Finding which of the 10 crystals that contain zinc has an effective hole mass of 0.24 mₑ, within 0.01 mₑ, meant calculating the candidates one after the other, which I did with GLLB-SC in GPAW 26.7.0. The crystal structures themselves had been relaxed beforehand with PBE.

The table below lists the minimum direct gap of each candidate, taken from earlier calculations.

| candidate | structure | minimum direct gap (eV) |
|---|---|---|
| Zn3Te2Se | Cmc2_1 | 1.648 |
| Li2ZnSnSe4 | I-4 | 2.759 |
| Zn3Pb3TeSe3S2 | P31m | 2.152 |
| Zn3CdSe4 | Pmm2 | 1.756 |
| Zn3Te2S | Cm | 1.192 |
| MgZn2Cd3S6 | P3m1 | 2.778 |
| Zn2TeSe | P3m1 | 0.962 |
| ZnIn2Se4 | I-42m | 1.763 |
| ZnCdHgTe3 | Imm2 | 0.508 |
| Zn7HgS8 | P3m1 | 2.784 |

Among crystals that contain zinc, a larger minimum direct gap has mostly gone with a larger effective hole mass in earlier results, which helped decide which candidate to try.

The search began with Zn3CdSe4, at 0.26 mₑ. That is too high, so next I took a crystal with a smaller minimum direct gap: Zn3Te2Se, whose minimum direct gap is 1.648 eV. It gave 0.26 mₑ. Being too high, the result pointed to a crystal with a smaller minimum direct gap. That was Zn3Te2S, at 1.192 eV, with a result of 0.24 mₑ. That matches 0.24 mₑ, so this crystal is the one the search was after.